**Finding the strain along [001] under uniaxial stress that gives Na2AuP (Cmcm) a set volume per atom**

VASP 6.6.1 calculations with PBE guide the search. The target is a volume per atom of 22.20 Å³ for Na2AuP (Cmcm), within 0.01 Å³. We vary the strain along [001] under uniaxial stress. Our data set gives results at -0.5, 0, +0.5 and +1 % only.

We begin with 0 %. This gives 22.14 Å³. Our current result is too low. Because stretching a crystal usually gives it more volume, we choose +0.5 % next. That run gives 22.20 Å³. This is close enough. We end the search here.